Goal: find the thickness of a film with (110) faces at which ZnS (zinc blende) has a band gap of 2.830 eV within 0.030 eV, using PBEsol calculations in Quantum ESPRESSO. At settings other than 3.8, 7.6, 11.4 and 15.1 Å, no runs can be done.

Starting at 15.1 Å yields 2.280 eV. With the first run at a limit of the range and its value too low, the remaining choices all lie on one side. The run at 7.6 Å yields 2.466 eV. Since the last step fell short, the next run goes further, to 3.8 Å, and gives 2.831 eV. This falls within the tolerance, so the search for 2.830 eV ends with three runs.